Progress on screening crystals that contain tantalum by formation energy

We have 10 crystals that contain tantalum and want one whose formation energy is -2.9435 eV/atom, give or take 0.1000 eV/atom. The formation energy is calculated with LDA in SIESTA, one candidate at a time. Earlier calculations already give the mean nearest-neighbour distance of each candidate, listed below.

| candidate | structure | mean nearest-neighbour distance (Å) |
|---|---|---|
| TaNbW2Se4S4 | P-6m2 | 2.4922 |
| ZrTaC2 | P4/mmm | 2.2547 |
| TaW3Te3Se5 | Pm | 2.5903 |
| Ta3CN2 | R32 | 2.2080 |
| TiTa2W | Heusler | 2.7647 |
| ScTaO4 | Pc | 1.9831 |
| Ti3TaSi3Ge | Pm | 2.4767 |
| TaWSi2 | P-6m2 | 2.5347 |
| HfTaGe2 | P4/mmm | 2.6171 |
| TaW2MoSi8 | P2/m | 2.5991 |

We lean on earlier results for crystals that contain tantalum, in which a larger mean nearest-neighbour distance mostly goes together with a higher formation energy. We began with TaW2MoSi8, whose formation energy comes out at -0.4888 eV/atom. The value is too high, so we went for Ta3CN2, which has a smaller mean nearest-neighbour distance of 2.2080 Å. It gives -1.3640 eV/atom. Too high. Going to a smaller mean nearest-neighbour distance, we tried ScTaO4 (1.9831 Å) and got -3.6974 eV/atom. After three runs, we have not found the crystal we were looking for. The results and the search rule point to a mean nearest-neighbour distance between 1.9831 Å and 2.2080 Å, aiming at -2.9435 eV/atom, yet no candidate left to try has a value there. Of everything computed, ScTaO4 came closest with -3.6974 eV/atom.